At which strain along the line at right angles to a shortest lattice vector under uniaxial stress does the work function of ZrSnSe4 (single layer) reach 5.880 eV, within 0.003 eV? This is answered here by calculations with PBE in GPAW 26.7.0. The runs were limited to -2.4, -1.2, 0, +1.2 and +2.4 %, and any answer has to be chosen from among these settings.

Run one is made at 0 %. It gives 5.869 eV. Since the result is too low and a single run gives no direction, the next calculation is at −2.4 %. The result is 5.822 eV. That moved away from the target. We therefore turn to the other side and try +2.4 %, obtaining 5.904 eV. The last two results, joined by a straight line, reach the target at about +1.0 %. Taking the nearest available setting, +1.2 %, gives 5.886 eV. Between 0 % and +1.2 %, two adjacent settings, the computed value passes 5.880 eV, but neither result is within the tolerance. +1.2 % is the closer one, with 5.886 eV. Interpolating linearly, the target would be reached at about +0.8 %.